Here is our question. Which of 13 crystals of three elements has a band gap of 1.80 eV, within 0.10 eV? We calculate the band gap for one candidate at a time, using PBEsol in GPAW 26.7.0. Keep in mind how the structures were prepared. They were relaxed earlier with PBE. The table below lists the mean atomic mass of every candidate. These values are already known.

```
candidate  structure  mean atomic mass (u)
SrZrO3        I4/mcm                    45
LaYBr6           P-6                    88
Si5SnC6           Cm                    28
SiGe5N8        F-43m                    36
Ni3PtSi4        P4mm                    60
In2TeN          R-3m                    93
Ti3SnO8         P3m1                    33
Al5CuMo2      P4/mmm                    49
Pd4Te7S           R3                   113
YNbO4          P-4m2                    41
MoSnO4          Cmmm                    46
SnSiO4         P-3m1                    35
V3Cr3Ga2        Pmm2                    56
```

Earlier results for crystals of three elements show a trend. Those with a higher mean atomic mass mostly have a smaller band gap. We use this to guide our choice.

The first candidate is In2TeN. Its band gap comes out as 0.00 eV.

This falls short of the target. Next we look for a lower mean atomic mass. We take Ni3PtSi4, whose mean atomic mass is 60 u. It yields 0.00 eV.

The result is below what we want. We turn to Si5SnC6, which has a lower mean atomic mass of 28 u. Its calculation gives 1.83 eV.

Here we have found the crystal we were looking for. No more candidates need checking.